Among 14 crystals that contain oxygen, we look for a density of 7.178 g/cm³ within 0.200 g/cm³, computing each candidate with PBE in the unnamed code. The following table gives the known mean atomic mass of each candidate:

\begin{tabular}{lr}
\hline
candidate & mean atomic mass (u) \\
\hline
CaCrO4 (I4\_1/amd) & 26.0 \\
Ca2TiRuO6 (P4/mmm) & 32.5 \\
ZnSnO3 (Cm) & 46.4 \\
Ba4Zr2HfPbO12 (I4/mmm) & 65.5 \\
Hf3TiO8 (P-4m2) & 59.3 \\
KTi2BiO6 (C2/m) & 44.0 \\
PbSbO3 (cubic perovskite) & 75.4 \\
InCuO2 (Pna2\_1) & 52.6 \\
CaHf2SnO6 (Amm2) & 61.2 \\
RbKSn2O3 (R-3m) & 58.6 \\
TaAlGe2O6 (P4/mmm) & 44.9 \\
Ta3MoO8 (Cm) & 63.9 \\
ScAlGa6O12 (P1) & 34.1 \\
Ba2LaSbO6 (C2/m) & 63.1 \\
\hline
\end{tabular}

For crystals that contain oxygen, earlier results link a higher mean atomic mass with a higher density in most cases. The next choice relies on this. We start with Ca2TiRuO6. The calculation gives 4.584 g/cm³. This is too low, so we take a crystal with a higher mean atomic mass next: InCuO2, whose mean atomic mass is 52.6 u. It gives 4.888 g/cm³. To raise the result, we pick PbSbO3, whose mean atomic mass is higher at 75.4 u. The calculation gives 8.305 g/cm³. From a linear estimate through the last two points, the target lies at a mean atomic mass of about 67.9 u. Ba4Zr2HfPbO12, at 65.5 u, comes closest and returns 7.099 g/cm³. The value meets the target of 7.178 g/cm³ within the tolerance, so this crystal is the one we want.